The strain along [0001] under uniaxial stress required for MgZnSe2 (R3m) to have a volume per atom of 25.199 Å³, within a tolerance of 0.030 Å³, is found through a series of PBE calculations in GPAW 26.7.0. Calculations are available only at the settings -1.5, 0, +1.5 and +3 %.

The first run, at +3 %, gives 25.595 Å³. It is known that stretching a crystal usually gives it more volume. As the result so far is too high, the search moves to +1.5 %, where the value is 25.404 Å³. A linear estimate from the last two results places the target near −0.1 %. The closest setting available, 0 %, yields 25.220 Å³. This is within the tolerance, and the search ends after three runs.

In the order in which they were performed, the runs are as follows.

| strain (%) | volume per atom (Å³) |
|---|---|
| 3 | 25.595 |
| 1.5 | 25.404 |
| 0 | 25.220 |